## Search for an electron affinity target among films with (100) faces

Among 10 films with (100) faces, a crystal is sought whose electron affinity is 4.6 eV ± 0.1 eV. Candidates are calculated one by one with PBEsol in VASP.

The table lists the band gap of each candidate as obtained in earlier calculations.

```
candidate,crystal structure,film,band gap (eV)
BaScIO2(100),Cmcm,9.1 Å,0.29
GaIn2As3(100),I-4m2,8.4 Å,0.82
GaInTe5(100),I-4,11.9 Å,0.97
Li2ScInO4(100),I-4m2,6.4 Å,2.59
BaIF(100),P4/nmm,6.9 Å,3.26
RuPbO4(100),P-42_1m,4.7 Å,0.25
K2PtH4(100),I4/mmm,14.2 Å,2.45
Ba2Cu2O3(100),–,"13 Å, Ba at the surface",1.72
Ga3Sb2As(100),I-4m2,8.5 Å,0.40
NaAlSi(100),P4/nmm,4.1 Å,0.39
```

Rule from earlier results, limited to films with (100) faces: a larger band gap mostly goes with a smaller electron affinity. This rule guides the choice. Run 1: NaAlSi(100), 2.8 eV. Since the value lies below the target, RuPbO4(100) is chosen for its smaller band gap of 0.25 eV. It yields 5.2 eV. Since the value lies above the target, BaScIO2(100) is chosen for its larger band gap of 0.29 eV. It yields 4.0 eV. For the target of 4.6 eV, the results so far and the search rule place the band gap of the wanted crystal between 0.25 eV and 0.29 eV. None of the untried candidates falls within these bounds. The nearest value found was 4.0 eV, for BaScIO2(100).